# The substitution energy of zinc-doped crystals and the search for a target value

This search looked for a crystal among 11 zinc-doped crystals with a substitution energy of 1.17 eV, within 0.20 eV. The substitution energy was computed one candidate at a time, with PBEsol in the unnamed plane-wave code.

Earlier calculations had given the distance to the site's neighbours for each candidate, as shown in the following table.

```
candidate    crystal structure                      defect  mean distance to neighbours (Å)
Al3GaO6                     Cm  Zn-doped, cell of 30 atoms                           2.0762
BaMgF4                  Cmc2_1  Zn-doped, cell of 24 atoms                           2.0389
Al3Ga2SbAs4                R3m  Zn-doped, cell of 40 atoms                           2.4432
ThIr                      Cmcm  Zn-doped, cell of 24 atoms                           3.0275
Ga2AgAsSe2               I-4m2  Zn-doped, cell of 30 atoms                           2.4364
SrCuAs                P6_3/mmc  Zn-doped, cell of 24 atoms                           2.4583
ScInSi2O7                   C2  Zn-doped, cell of 44 atoms                           2.1428
Al3InN4                   P3m1  Zn-doped, cell of 32 atoms                           2.0105
AlNi7                    Fm-3m  Zn-doped, cell of 32 atoms                           2.4707
VMo4Si2Ge               I4/mcm  Zn-doped, cell of 32 atoms                           2.5971
CdGeP2                   I-42d  Zn-doped, cell of 32 atoms                           2.3361
```

Earlier results showed a trend for zinc-doped crystals: those with a larger distance to the site's neighbours mostly had a lower substitution energy. This guided which candidate was tried.

1. The first calculation was for Zn-doped Al3Ga2SbAs4, and the result was 0.73 eV.
2. Since the result was below the target, I moved to a smaller distance to the site's neighbours and took Zn-doped CdGeP2 (2.3361 Å). This gave 1.11 eV.

This was the crystal that was being looked for, so the search ended.